To pin down the strain along [100] under uniaxial stress at which VW3S8 (Pmm2) had a uniaxial stress of 1.66 GPa, within 0.40 GPa, a series of PBE+D3(BJ) runs was made in VASP. Only a fixed set of settings was available for the simulations: -1.6, -0.8, +0.8 and +1.6 %.

The first run, at +1.6 %, gave 3.41 GPa. With the current value too high, the search drew on a basic fact: more stretching needs more tensile stress. Following it, the next run was made at -0.8 % and gave -1.86 GPa. Drawing a straight line through the two latest results suggested about +0.80 %. The nearest setting, +0.8 %, gave 1.76 GPa. That was close enough to 1.66 GPa, and the search ended after three runs.